Our question concerns LaYAl2O6 (R32): which biaxial strain in the (10-10) plane yields a density of 5.81 g/cm³ within 0.01 g/cm³? We proceed by running PBE calculations in the unnamed code. Calculations are available only at -0.75, 0, +0.75 and +1.5 %, so the answer has to be one of these settings.

A first calculation at -0.75 % yields 5.87 g/cm³. +0.75 % is the next choice: the value is too high, and stretching a crystal usually lowers its density. It yields 5.75 g/cm³. A linear estimate based on the last two results gives about 0.00 %. The closest setting available is 0 %, and there the result is 5.81 g/cm³. That is close enough to 5.81 g/cm³, and the search stops after three runs.